Setting the density of Ba2ZrTiO6 (Fm-3m) with the biaxial strain in the (001) plane: a worked example

In this example we search for a value of the biaxial strain in the (001) plane. At that value, the density of Ba2ZrTiO6 (Fm-3m) should be 6.350 g/cm³, give or take 0.007 g/cm³. We use LDA in SIESTA for every run. Only the following settings can be chosen for a run: 0, +0.5, +1 and +1.5 %.

Our starting point is 0 %. There the calculation gives 6.392 g/cm³.

The current value is too high. Here the physics helps, since stretching a crystal usually lowers its density. The next setting is therefore +1 %. It gives 6.303 g/cm³.

A straight line through the two latest points crosses the target at roughly +0.47 %. So we go to +0.5 %, the nearest setting. This gives 6.348 g/cm³.

This result is within the tolerance. No more runs are needed.